The task is to find the biaxial strain in the (0001) plane at which the volume per atom of Ti5Al2C3 (R-3m) reaches 13.521 Å³, within 0.040 Å³. PET-MAD-S 1.6 calculations in UPET provide the answer. The available runs cover -1.5, 0, +1.5 and +3 % and no settings in between.

Starting at 0 %, the result is 13.219 Å³.

The current result is too low, and stretching a crystal usually gives it more volume. The search therefore tries +3 % next and obtains 13.800 Å³.

The straight line through the two latest runs hits the target at about +1.6 %. We take +1.5 %, the nearest setting, and obtain 13.512 Å³.

That meets the target of 13.521 Å³ within the tolerance, and the search stops.

The table below lists every run described above, in the order we made them.

| strain (%) | volume per atom (Å³) |
|---|---|
| 0 | 13.219 |
| 3 | 13.800 |
| 1.5 | 13.512 |